# Finding the strain along [001] under uniaxial stress that gives Y2ScIn3N6 (C2) the wanted density

We look for the strain along [001] under uniaxial stress that gives Y2ScIn3N6 (C2) a density of 6.896 g/cm³, within 0.006 g/cm³. Each run is a PET-MAD-S 1.6 calculation in UPET 0.3.1. Pick the setting from this list: 0, +0.8, +1.6 and +2.4 %. Other values cannot be run.

At +0.8 %, the first run gives 6.876 g/cm³.

So far the result is too low. We use a known fact here: stretching a crystal usually lowers its density. This points to 0 %, which gives 6.907 g/cm³.

The search ends without a match. The results for 0 % and +0.8 % enclose 6.896 g/cm³, but both miss the tolerance. We report 0 %, which gives 6.907 g/cm³. A straight line between the two points gives roughly +0.28 %.